The task is to find, among 12 crystals of space group Pm, a crystal with a Debye temperature of 803.0 K, to within 20.0 K. Each candidate is calculated separately with PET-OMat-S+D3(BJ) in UPET.

For each candidate the volume per atom is already known from previous calculations, as shown below.

| candidate | volume per atom (Å³) |
|---|---|
| In4SbAsP2 | 28.6 |
| AlIn3SbAsP2 | 27.0 |
| Si5SnN8 | 11.3 |
| MgCdHg2SeS3 | 25.6 |
| Zn2TeSe | 25.3 |
| Bi5As3Te6 | 30.5 |
| BiSb3Te6 | 32.4 |
| Si4GeSnN8 | 11.7 |
| Al4SbAsP2 | 22.9 |
| Sc6AlInN8 | 11.1 |
| Al2AsP | 21.5 |
| Ga4SbAsP2 | 22.9 |

For crystals of space group Pm, earlier results link a larger volume per atom to a lower Debye temperature in most cases. The choice of candidates follows this rule.

First we calculate BiSb3Te6: the Debye temperature is 158.3 K. We need a higher value and therefore a smaller volume per atom. The next candidate, Sc6AlInN8 (11.1 Å³), yields 789.2 K. This crystal is the one that was looked for, and the search ends.